### Choosing the pressure at which Mg3Sb2 (P-3m1) attains a required Grüneisen parameter

This section looks for the pressure at which the Grüneisen parameter of Mg3Sb2 (P-3m1) comes to 1.55 (to within 0.01). The calculations use PBEsol in VASP. A run may be requested at 0, 1, 2 and 3 GPa, but not at any other setting.

The first run, at 2 GPa, gives 1.44. Too low, then. Since one run alone does not indicate the direction, we make a second at 1 GPa and obtain 1.49. A straight line through the last two runs reaches the target at about -0.2 GPa. The nearest available setting is 0 GPa, which gives 1.55. Since this is close enough to 1.55, the search ends at this point.

All of the runs set out above are collected in the following table, in the order in which they were made.

<table>
<tr><th>pressure (GPa)</th><th>Grüneisen parameter at 300 K</th></tr>
<tr><td>2</td><td>1.44</td></tr>
<tr><td>1</td><td>1.49</td></tr>
<tr><td>0</td><td>1.55</td></tr>
</table>